## Matching a required volume per atom within crystals that contain oxygen

Among 14 crystals that contain oxygen, the aim is a volume per atom of 18.8 Å³ (tolerance 0.4 Å³). Candidates are calculated one by one using LDA in SIESTA 5.4.2.

Each candidate's mean atomic mass, known in advance, is given in the table.

```
candidate         structure  mean atomic mass (u)
Ba2HfTiO6             Fm-3m                  59.7
TaNb3O10                 Cm                  44.3
Hf2BO                  R-3m                  95.9
Sn3PbO4                Amm2                  78.4
AgBO2                 I-42d                  37.7
MgZn3O4                  Cm                  35.6
Ba4Bi2O              I4/mmm                 140.5
BaTiO3     cubic perovskite                  46.6
SiO2               P4_2/mnm                  20.0
Mg3ZnO4               Pm-3m                  25.3
BiSbBr2O2              Imma                  87.1
LiBiO2                P-6m2                  62.0
SrCaTi2O6             Fm-3m                  31.9
SnPb3O4                Imma                 100.5
```

Guided by earlier results for crystals that contain oxygen, in which the volume per atom is mostly larger where the mean atomic mass is higher, the search proceeds accordingly.

1. For Hf2BO, the first candidate, the volume per atom comes out as 12.3 Å³.
2. Since the value lies below the target, we choose Ba4Bi2O, a crystal with a higher mean atomic mass (140.5 u). It returns 34.9 Å³.
3. Drawing a straight line through the last two results suggests a mean atomic mass near 108.7 u. The nearest remaining candidate is SnPb3O4 (100.5 u), giving 18.9 Å³.

SnPb3O4 meets the target with 18.9 Å³, after three runs.